Matching a target band gap within crystals that contain gallium

We screen 11 crystals that contain gallium for a band gap of 1.222 eV, allowing 0.100 eV, with sequential r2SCAN calculations in VASP. The crystal structures come from a prior relaxation with PBEsol.

We list the known mean atomic mass of the candidates below.

| candidate | structure | mean atomic mass (u) |
|---|---|---|
| GaIn3As2N2 | Pmm2 | 74.01 |
| Ga3Sb2As | Imm2 | 87.94 |
| AlGa2In3Sb3As3 | P31m | 91.74 |
| Ga5Sb3AsP | R3m | 81.98 |
| Al5GaP3N3 | Cm | 28.30 |
| Ga3AsP2 | P3m1 | 57.67 |
| GaIn2SbAs2 | P3m1 | 95.16 |
| Ga2O3 | Ia-3 | 37.49 |
| GaSb | zinc blende | 95.74 |
| Al2GaB2N5 | Cm | 21.53 |
| GaCdSe2Br | P2/m | 84.00 |

The choice of candidates follows a trend seen in earlier results for crystals that contain gallium. In these, a higher mean atomic mass usually comes with a smaller band gap. Our first calculation, for Ga2O3, gives 3.143 eV. The result lies above the target, which points to Ga5Sb3AsP with its higher mean atomic mass of 81.98 u. It yields 0.000 eV. A linear estimate from the last two results places the target near a mean atomic mass of 64.68 u. The nearest remaining candidate, Ga3AsP2 with 57.67 u, yields 1.631 eV. The value exceeds the target. We therefore choose GaIn3As2N2, whose mean atomic mass is higher at 74.01 u, and obtain 0.000 eV. The search ends here without a match. Taken together with the rule that guides the search, the results so far place the wanted crystal at a mean atomic mass between 57.67 u and 74.01 u, yet none of the untried candidates lies in that range. The closest result is that of Ga3AsP2, with 1.631 eV.